### Determination of the pressure that gives LiLaTi2O6 (I-42m) the required density

Calculations with RPBE in SIESTA are carried out at several settings of pressure in order to determine where the density of LiLaTi2O6 (I-42m) reaches 4.82 g/cm³, within 0.01 g/cm³. The set of admissible settings is restricted to 0, 1.5, 3 and 4.5 GPa.

The first run, at 4.5 GPa, gives 4.91 g/cm³.

At this stage the result is too high. It is known that pressure raises the density. The search therefore moves to 1.5 GPa, where the calculated value is 4.82 g/cm³. The result matches the target within the tolerance, and the workflow stops after two runs.